# Pressure required for a target density of states near the Fermi level in AlCo (CsCl type)

The question considered is which pressure brings the density of states near the Fermi level of AlCo (CsCl type) to 0.423 states/eV per atom, with a tolerance of 0.004 states/eV per atom. It is answered by PBE calculations in VASP. Results exist for the settings 0, 5, 10, 15 and 20 GPa only. Intermediate settings were not computed.

The search begins at 0 GPa, where the result is 0.447 states/eV per atom. The search began at the end of the range of settings. That result exceeded the target, which leaves settings in only one direction. Accordingly, 5 GPa followed, with a result of 0.423 states/eV per atom. This value lies within the tolerance of the target, and the search stops after two runs.